For NaAlSi2O6 (C2/c), the biaxial strain in the (001) plane giving a band gap of 7.64 eV, within 0.02 eV, is located through HSE06@PBE calculations in GPAW 26.7.0. Geometries come from an earlier relaxation with r2SCAN. Runs are possible only at -1.5, -0.75, 0, +0.75 and +1.5 %.

The search begins at +0.75 %, with a result of 7.34 eV. The result falls short of the target. A second run at 0 %, to find the direction, gives 7.44 eV. A linear estimate from the last two runs puts the target at about −1.50 %. The run at −1.5 %, the closest setting, gives 7.65 eV. The target is met within the tolerance, which ends the search.